Aim: among 8 crystals that contain indium, find one with a minimum direct gap of 1.878 eV, within 0.100 eV. Candidates are calculated one by one with LDA in GPAW. Structures: relaxed with r2SCAN before these calculations.

Candidates with their known mean atomic mass:

```
candidate        structure  mean atomic mass (u)
K3InF6               Fm-3m                 34.61
Sc2In2P3F3              C2                 46.95
Sc2In2As3F3             C2                 60.13
Sc2GaInO6               R3                 37.04
LiInSe2              I-42d                 69.93
ScInO3                 R3m                 41.55
Sc2In2N3F3              C2                 41.86
Cs3RbLi2In2Cl12        R3m                 57.66
```

For crystals that contain indium, mean atomic mass and minimum direct gap have mostly moved in opposite directions in earlier results: a higher mean atomic mass, a smaller minimum direct gap. Candidates are picked accordingly. For ScInO3, calculated first, the result is 2.174 eV. Since the value is above the target, Sc2In2N3F3 follows, with its higher mean atomic mass of 41.86 u. It gives 1.900 eV. This crystal meets the target within tolerance, found after two runs. End of search.